Locating the biaxial strain in the (001) plane at which Ni3IrSi2Ge2 (Pm) attains a given density

The biaxial strain in the (001) plane at which the density of Ni3IrSi2Ge2 (Pm) attains 9.054 g/cm³, within 0.020 g/cm³, was located by means of LDA calculations in SIESTA. Runs are available at 0, +1, +2 and +3 % and at no other settings.

The first run was performed at 0 % and gave 9.172 g/cm³. The value obtained so far was too high. Since stretching a crystal usually lowers its density, the next run used +1 %, which gave 9.089 g/cm³.

The value moved towards the target without reaching it. A further calculation at +2 % returned 9.012 g/cm³. No setting met the tolerance. The target of 9.054 g/cm³ lies between the results for +1 % and +2 %, which are neighbouring settings, but neither result is close enough. The nearer of the two is +1 %, with 9.089 g/cm³, and linear interpolation between them places the target at about +1.5 %.